This section describes a search over 12 crystals that contain gadolinium. The target is a volume per atom of 22.1 Å³, with a tolerance of 0.6 Å³, and each volume per atom is computed with PBE+U in VASP 6.6.1, one candidate at a time. The table below lists the mean atomic mass of each candidate, which is already known.

| candidate | structure | mean atomic mass (u) |
|---|---|---|
| GdAlAu | Pnma | 127 |
| Gd2MgNi2 | P4/mbm | 91 |
| GdMg2Pt9 | P4/mbm | 163 |
| CaGd2Se4 | Pnma | 96 |
| GdCo4Ge2Sn4 | Fmm2 | 92 |
| Gd3Ru8C6 | Fmmm | 80 |
| GdCr4Si2 | P4_2/mnm | 60 |
| GdAl6Fe6 | Immm | 50 |
| KGdF4 | Pnma | 45 |
| SrGd2Rh8B6 | Fmmm | 76 |
| Gd6AuPd7 | R-3 | 135 |
| Na3GdI6 | C2 | 99 |

Earlier results for crystals that contain gadolinium show that those with a higher mean atomic mass mostly also have a larger volume per atom. We used this to guide the choice of candidates.

The search begins with KGdF4. Its volume per atom is 15.0 Å³. The last result falls short, so we go to Gd3Ru8C6, where the mean atomic mass is higher (80 u). The calculation gives 13.1 Å³. Against expectation, Gd3Ru8C6 took us further from the target. The mean atomic mass is clearly not the only factor, so we keep searching. Since the value is too low, the next choice is GdAlAu, with a higher mean atomic mass of 127 u. Its result is 21.5 Å³. This crystal is the one the search was after. Finding it took three runs in total.